## The biaxial strain in the (0001) plane at which Ca2MgZn3O6 (R3) reaches a chosen band gap

The band gap of Ca2MgZn3O6 (R3) depends on the biaxial strain in the (0001) plane, and the task is to find the setting at which it equals 3.386 eV within 0.005 eV. All calculations use HSE06@PBE in GPAW. Before these calculations, the structures were relaxed with a different method, PBE. Only the settings -3, -2, -1 and 0 % are available for the runs.

Starting at 0 %, the calculation returns 3.326 eV.

With the first run at an extreme setting and its value too low, all remaining choices lay on one side. Of these, -1 % was taken next. Its result was 3.358 eV.

The last two runs define a straight line that crosses the target at about -1.9 %. Of the available settings, -2 % is closest, and it yields 3.389 eV.

This is within the tolerance, and the search ends here after three runs.